**Formation energy across crystals that contain zinc: a screening study**

Among 11 crystals that contain zinc, the search is for one with a formation energy of -0.402 eV/atom within 0.050 eV/atom, using PBE calculations in SIESTA 5.4.2, one candidate at a time.

From earlier calculations, the volumes per atom of the candidates are as follows.

\begin{tabular}{lrr}
\hline
candidate & structure & volume per atom (Å³) \\
\hline
TiZn3 & Cu3Au type & 14.7 \\
Mg3Zn3Hg2Se4S4 & P1 & 25.2 \\
MgZn2HgSe2S2 & P1 & 24.8 \\
ZnAl2O4 & spinel & 9.8 \\
ZnCdSe2 & P3m1 & 26.4 \\
Zn3HgSe4 & P3m1 & 25.0 \\
Mg2ZnCu3 & R-3m & 14.8 \\
MgZn5Cd2Te8 & P3m1 & 32.4 \\
MgZnCd2O4 & Pm & 14.6 \\
ZnCd4Te5 & Imm2 & 35.1 \\
ZnCdO2 & P-6m2 & 14.1 \\
\hline
\end{tabular}

For crystals that contain zinc, earlier results point to a link: a larger volume per atom usually comes with a higher formation energy. The search uses this as a guide.

Starting with Zn3HgSe4, the calculation gives -0.559 eV/atom. Too low. Next comes ZnCdSe2, whose volume per atom is larger, at 26.4 Å³, and its result is -0.603 eV/atom. The result for ZnCdSe2 moved away from the target, against the rule of thumb, so the volume per atom is not all that counts. The search continues. With the result too low, MgZn5Cd2Te8 is chosen for its larger volume per atom of 32.4 Å³. It yields -0.420 eV/atom. That value lies close enough to -0.402 eV/atom, and this crystal ends the search after three runs.